The aim is to find the biaxial strain in the (0001) plane at which Li16Nb2N8O (R-3) attains a minimum direct gap of 3.59 eV (tolerance 0.01 eV). Calculations with PBE in Quantum ESPRESSO are used to answer this. The runs were restricted to -1.6, -0.8, 0, +0.8 and +1.6 %, and no other settings can be evaluated.

A first calculation is made at +1.6 %, with the result 3.49 eV. An extreme setting was used for the first run, and the resulting value fell short of the target. The remaining settings all lie on one side of it. Of these, +0.8 % came next and gave 3.52 eV.

A straight line through the last two runs reaches the target at about -1.07 %. The nearest available setting, -0.8 %, gives 3.57 eV. On a linear estimate from the last two runs, about -1.44 % is required. The run at -1.6 %, closest to this, gives 3.60 eV. The value is sufficiently close to the target of 3.59 eV, and the search is complete after four runs.